We calculate the minimum direct gap of C (diamond) with PBEsol in Quantum ESPRESSO at several values of the pressure until it equals 5.637 eV within 0.005 eV. Runs are possible only at 0, 4, 8, 12 and 16 GPa.

The run at 0 GPa comes out at 5.569 eV. With the extreme setting the value is too low, which leaves settings on one side only. 8 GPa comes next and gives 5.616 eV. The last two runs, joined by a straight line, point to about 11.6 GPa. At 12 GPa, the closest available, the result is 5.639 eV. This matches 5.637 eV within the tolerance. The search ends after three runs.

Here are the runs in the order they were carried out.

```
pressure (GPa)  minimum direct gap (eV)
0                                 5.569
8                                 5.616
12                                5.639
```